**Finding a wanted longitudinal speed of sound within crystals of space group P-42m**

Which of 8 crystals of space group P-42m has a longitudinal speed of sound of 3.8 km/s, within 0.1 km/s? To answer this, Stillinger-Weber calculations in LAMMPS were run for one candidate at a time.

For reference, the candidates' volumes per atom from earlier calculations were as follows.

```
candidate   volume per atom (Å³)
Cd4TeSe2S                 28.429
Zn4TeSeS2                 22.845
Zn4Te2SeS                 24.923
Hg4TeSe2S                 28.646
Cd4Te2SeS                 29.934
ZnCdHg2Te4                32.378
Hg4Te2SeS                 29.966
ZnCdHg2S4                 23.691
```

Earlier results for crystals of space group P-42m showed that those with a larger volume per atom mostly had a lower longitudinal speed of sound. This trend guided the choice of candidates. Candidate 1, Zn4Te2SeS, gave a longitudinal speed of sound of 4.9 km/s. Since the value exceeded the target, Cd4Te2SeS was chosen for its larger volume per atom of 29.934 Å³. Its result was 3.8 km/s. This was the crystal sought, and the search for 3.8 km/s ended after two runs.